### Dependence of the strain normal to the plane of Nb2SeO3 (P3m1) on biaxial strain in the (0001) plane

Aim: to find the biaxial strain in the (0001) plane at which the strain normal to the plane of Nb2SeO3 (P3m1) reaches -0.664 %, within 0.100 %. Method: PBE+D3(BJ) calculations in VASP 6.6.1. No setting other than -3, -1.5, +1.5 and +3 % can be used in the runs.

Starting at -1.5 %, the calculation yields 0.616 %. At this stage the result is too high, and a crystal that is stretched in a plane usually gets thinner across it. Setting +3 % is therefore run next. It gives -1.515 %. Estimate (straight line through the last two runs): about +1.2 %. Next run at +1.5 %, nearest available. Result: -0.682 %. This meets the target of -0.664 % within the tolerance, and the search stops here.